### Search over biaxial strain in the (001) plane for the target mean nearest-neighbour distance of Mo2BC (I-4m2)

The goal is the biaxial strain in the (001) plane that brings the mean nearest-neighbour distance of Mo2BC (I-4m2) to 2.078 Å, with a tolerance of 0.003 Å. The runs use PBEsol in Quantum ESPRESSO 7.5. For this question, the workflow performs runs at -2, -1, 0, +1 and +2 % and at no intermediate setting.

At 0 %, the first calculation yields 2.073 Å. The current result is too low, and stretching a crystal usually moves its atoms apart. The next run therefore uses +2 % and yields 2.087 Å. A straight line through the last two runs reaches the target at about +0.7 %. The nearest available setting is +1 %, which gives 2.080 Å. This value falls within the tolerance, and the search concludes.